Screening of films that contain magnesium for density of states near the Fermi level

For 11 films that contain magnesium, the question is which one reaches a density of states near the Fermi level of 0.311 states/eV per atom within 0.010 states/eV per atom. One candidate after another is calculated with PBEsol, using SIESTA. Values of the mean nearest-neighbour distance, taken from earlier calculations, are shown for every candidate in the table.

| candidate | crystal structure | film | mean nearest-neighbour distance (Å) |
|---|---|---|---|
| Mg7In2Au3(0001) | – | 13 Å, In at the surface | 2.7750 |
| LaMg2ScGa2(110) | – | 9 Å, La at the surface | 2.7408 |
| MgScAg2(110) | – | 10 Å, Mg at the surface | 2.8484 |
| Ba2Mg(101) | I4/mcm | 11.2 Å | 3.5622 |
| Mg7Ag2Au3(0001) | – | 13 Å, Ag at the surface | 2.6835 |
| MgPd(110) | CsCl type | 9.0 Å | 2.6868 |
| Mg9Cd6Sn5(0001) | – | 13 Å, Cd at the surface | 3.0930 |
| MgGaN(100) | P4/nmm | 6.3 Å | 1.9325 |
| LaMg3(110) | Fm-3m | 10.5 Å | 3.1969 |
| Mg2Zn3(10-10) | – | 11 Å, Mg at the surface | 2.5860 |
| Mg9Zn6Sn5(0001) | – | 13 Å, Zn at the surface | 2.8999 |

For films that contain magnesium, earlier results indicate that the density of states near the Fermi level is mostly higher where the mean nearest-neighbour distance is larger. This trend guides the choice.

The search starts with MgGaN(100), whose density of states near the Fermi level is found to be 0.181 states/eV per atom. A larger mean nearest-neighbour distance is needed after this low result, and Mg2Zn3(10-10), at 2.5860 Å, is calculated next, giving 0.316 states/eV per atom. In total two runs were needed to find the crystal that was looked for.